At which share of P replaced by As does the lattice parameter a of AlP (zinc blende) come to 5.63 Å, within 0.01 Å? This was determined from r2SCAN calculations performed in GPAW. Runs are available at 0, 25, 50, 75 and 100 % and at no other settings.

The first run was performed at 25 % and gave 5.53 Å.

The value is too low, and one point alone does not indicate the direction of the trend. A second run at 75 % gave 5.63 Å.

With this value inside the tolerance, the search was concluded.